Target: a mean nearest-neighbour distance of 2.9294 Å for ScBi (rock salt), within 0.0006 Å. Setting: thickness of a film with (110) faces. Method: PET-OMAD-S in UPET. The available settings are limited to 6.3, 8.4, 10.5 and 12.6 Å.

The search opens with a run at 8.4 Å. The result is 2.9216 Å. This is too low, and the right direction is not yet known. At 10.5 Å, the second run gives 2.9221 Å. Still not far enough, although the direction was right. At 12.6 Å, the result is 2.9296 Å. Close enough to 2.9294 Å, so no further runs are needed.